**Crystals that contain nitrogen: selection of a candidate by band gap**

Which of 12 crystals that contain nitrogen has a band gap of 3.374 eV, to within 0.200 eV? To answer this, candidates are calculated one after another with GLLB-SC in GPAW. Prior to these calculations, all structures were relaxed with LDA.

Known values of the mean atomic mass are listed for each candidate in the table below.

```
candidate	mean atomic mass (u)
SrZrN2 (R-3m)	52
Zn4Si3GeN8 (P1)	33
K2Zn3TeN2 (P6/mmm)	54
Si3N4 (P31c)	20
AlN (wurtzite)	20
Ge3N4 (P31c)	39
BN (wurtzite)	12
ZnSiN2 (Pna2_1)	30
GaN (wurtzite)	42
ScN (P6_3/mmc)	29
Ge2SiN4 (Pm)	33
GaAlN2 (Pmc2_1)	31
```

For crystals that contain nitrogen, earlier results indicate that the band gap is mostly smaller where the mean atomic mass is higher. This trend is used to choose the next candidate. For Ge2SiN4, the first candidate, the band gap comes out as 4.967 eV. The value is above the target. A higher mean atomic mass is therefore sought, and GaN (42 u) is calculated next, giving 3.445 eV. The search among the crystals is therefore complete, with this crystal meeting the target of 3.374 eV.